The Debye temperature of crystals that contain tin: a search for a target value

Out of 10 crystals that contain tin, we look for a crystal whose Debye temperature comes to 235 K, allowing 10 K. Its Debye temperature is computed candidate by candidate with PBEsol in VASP. The table below lists, for each candidate, the volume per atom obtained in earlier calculations.

```
candidate   structure  volume per atom (Å³)
MgSnSe3           R-3                  24.3
SnPb2SeS2      I4/mmm                  25.8
BaSnO3            R-3                  16.2
CsSn2AsBr2      P-6m2                  32.4
TiSnS4            I-4                  25.3
SnSe2            Pbca                  28.3
SrSn3Te4        Pm-3m                  32.5
Sc3SnN          Pm-3m                  17.1
GeSnO4        P-42_1m                  10.8
Mg4SiSnO8        P3m1                  11.3
```

In earlier results for crystals that contain tin, a larger volume per atom has mostly been accompanied by a lower Debye temperature. We use this trend to decide which of the candidates to examine. We start with TiSnS4, for which the calculation gives 198 K. The result falls short of the target. We therefore choose MgSnSe3, with its smaller volume per atom of 24.3 Å³, and the calculation gives 233 K. For MgSnSe3 we obtain 233 K, close enough to 235 K, so the search is complete after two runs.